**Among crystals that contain germanium: a crystal with a target band gap**

Among 10 crystals that contain germanium, the one with a band gap of 2.01 eV, within 0.08 eV, is sought. The band gap is calculated for one candidate at a time, with r2SCAN in VASP. The table below gives the known mean atomic mass of every candidate.

```
candidate         structure  mean atomic mass (u)
Pt2Ge          antifluorite                   154
NaGeI3     cubic perovskite                    95
RbGeF3     cubic perovskite                    43
SiGe5                  P3m1                    65
CsGeF3     cubic perovskite                    53
NiGe            zinc blende                    66
GeCN2                  R-3m                    28
Si3Ge3N8                P-6                    30
Si2Ge          antifluorite                    43
KGeF3      cubic perovskite                    34
```

It has been found for crystals that contain germanium that, where the mean atomic mass is higher, the band gap is mostly smaller. This guides the search.

1. A first calculation is made for NaGeI3. It gives 0.47 eV.
2. Too low a value is found. Next comes RbGeF3, whose mean atomic mass is lower, at 43 u. The result is 2.06 eV.

This crystal meets the requirement. The search is finished after two runs.